The aim was to find which of 17 crystals of space group R-3m had a formation energy of -2.523 eV/atom, within 0.070 eV/atom. The formation energy was calculated with PBE in Quantum ESPRESSO, one candidate at a time. The following table gives the mean nearest-neighbour distance of the candidates, as found in earlier calculations.

\begin{tabular}{lr}
\hline
candidate & mean nearest-neighbour distance (Å) \\
\hline
Cd2AsCl & 2.8451 \\
ZrHf3N4 & 2.2654 \\
Zr2Nb3N5 & 2.2338 \\
Fe5Co3Pt2 & 2.4584 \\
SnPb & 3.4740 \\
Zn2Ag3 & 2.7920 \\
Ti2PN & 2.2338 \\
Mn3Fe2O5 & 2.1808 \\
Y2ScInN4 & 2.3631 \\
K2ZrAl2O6 & 1.9518 \\
LiCo7O8 & 2.0917 \\
MgZn4O5 & 2.1521 \\
ZrHgN2 & 2.3243 \\
K2Pb3P & 3.3691 \\
Y2CN & 2.4829 \\
Ta2Nb3N5 & 2.1978 \\
BeAu4S6 & 2.3961 \\
\hline
\end{tabular}

The choice of candidates followed earlier results for crystals of space group R-3m, in which a larger mean nearest-neighbour distance mostly came with a higher formation energy. First, Ta2Nb3N5 was calculated, giving -0.947 eV/atom. The value lay above the target. K2ZrAl2O6, with a smaller mean nearest-neighbour distance of 1.9518 Å, was calculated next and gave -2.552 eV/atom. The result matched the target of -2.523 eV/atom within the tolerance, so this crystal was the one sought.